The question is at which biaxial strain in the (001) plane the maximum zone-centre phonon frequency without LO shift of Ba2ZrTiO6 (P4mm) reaches 670.1 cm⁻¹, within 9.0 cm⁻¹. I answer it with PBEsol calculations in VASP. The set of settings I can compute is fixed to -3, -1.5, 0, +1.5 and +3 %, and no other setting can be checked.

Run 1 is at 0 %. It gives 756.0 cm⁻¹. The value is too high, but I do not yet know the direction. At −1.5 %, I obtain 801.6 cm⁻¹. I estimate the target at about +2.8 % with a straight line through the previous two runs. Running at +3 %, the nearest setting, I obtain 665.4 cm⁻¹. This is close enough to 670.1 cm⁻¹, so no further run is needed.